At which strain along [010] under uniaxial stress does the volume per atom of ZnCl2 (Pna2_1) come to 25.23 Å³, within 0.02 Å³? We answer this with calculations using PET-OMAD-S in UPET. The settings available for the runs were -2.4, -1.6, -0.8 and 0 %, and no others.

The search begins at -0.8 %, with a result of 25.49 Å³.

The value so far is too high. Since stretching a crystal usually gives it more volume, the next setting should lie on the side that corrects this, so we try -1.6 %, which gives 25.36 Å³.

Going by a straight line through the last two runs, the target lies at about -2.40 %. So the next run is at -2.4 %, the nearest possible setting, which gives 25.22 Å³.

The result is within the tolerance, so the search is complete after three runs in total.